Among 9 crystals that contain copper, one with a mean nearest-neighbour distance of 2.7950 Å within 0.0300 Å is sought. PBE calculations in CP2K 2026.2, one candidate at a time.

The candidates with their known mean atomic mass:

| candidate | structure | mean atomic mass (u) |
|---|---|---|
| Cs2AlCuBr6 | P4/mmm | 83.6 |
| InCuO2 | P6_3/mmc | 52.6 |
| ZrTiCu | I4mm | 67.5 |
| CuBiBr4 | Cmmm | 98.7 |
| ZrCu | Cm | 77.4 |
| Ti2AlCu | P4/mmm | 46.6 |
| LiCu | CsCl type | 35.2 |
| CuAgPtSn | F-43m | 121.3 |
| GaInCuO4 | R3m | 44.6 |

In earlier results for crystals that contain copper, mean atomic masses and mean nearest-neighbour distances mostly rise together: a higher mean atomic mass usually means a larger mean nearest-neighbour distance. This guides the choice.

Candidate 1 is LiCu, with a mean nearest-neighbour distance of 2.5615 Å.

Since the result falls short, the next pick has a higher mean atomic mass: InCuO2 at 52.6 u, yielding 1.9544 Å.

Contrary to the rule of thumb, InCuO2 moved the result away from the target. Something besides mean atomic mass matters here. The search goes on. Since the target is undershot, the next candidate is CuBiBr4, whose mean atomic mass is higher at 98.7 u, and it returns 2.7526 Å.

Below the target, so a higher mean atomic mass is tried next. CuAgPtSn, at 121.3 u, gives 2.8120 Å.

Close enough to 2.7950 Å, so this is the crystal sought.